This search targets a volume per atom of 25.59 Å³, within 0.04 Å³, for Mg2GaAgSe4 (Pmn2_1). The variable is the biaxial strain in the (010) plane, and PBEsol calculations in GPAW supply each value. We restrict the runs to 0, +1.2, +2.4 and +3.6 %, and no intermediate settings are computed.

The first run, at 0 %, gives 25.35 Å³. The value so far is too low. Since stretching a crystal usually gives it more volume, the search moves to +1.2 %, which gives 25.60 Å³. This meets the target of 25.59 Å³ within the tolerance, so no further runs are needed.